### Search for a target Young's modulus among crystals that contain arsenic

This section looks for a Young's modulus of 55 GPa, to within 2 GPa, among 13 crystals that contain arsenic. The Young's modulus of each candidate is computed separately with vdW-DF-cx in SIESTA 5.4.2.

Earlier calculations give the mean nearest-neighbour distance for every candidate, as shown in the following table.

\begin{tabular}{lr}
\hline
candidate & mean nearest-neighbour distance (Å) \\
\hline
GaIn3Sb2As2 (R3m) & 2.67 \\
Al2SbAs (P-4m2) & 2.55 \\
In2AsP (P-4m2) & 2.61 \\
AlGa2As3 (I-4m2) & 2.48 \\
InAs (rock salt) & 2.85 \\
ScPdAs (half-Heusler) & 2.64 \\
InAs (zinc blende) & 2.66 \\
GaAs (zinc blende) & 2.48 \\
Al3SbAs2 (P3m1) & 2.51 \\
Ga4AsN3 (P-43m) & 2.08 \\
RbSr3AsSe2 (P4/mmm) & 3.08 \\
NaLi2As (Heusler) & 2.81 \\
In2CdSiAs4 (I-42m) & 2.50 \\
\hline
\end{tabular}

The choice is guided by earlier results for crystals that contain arsenic, in which a larger mean nearest-neighbour distance mostly coincides with a lower Young's modulus.

1. A first calculation for AlGa2As3 gives 100 GPa.
2. Being above the target, this calls for a larger mean nearest-neighbour distance. NaLi2As, at 2.81 Å, gives 55 GPa.

The crystal matches the target value 55 GPa within the tolerance, which ends the search.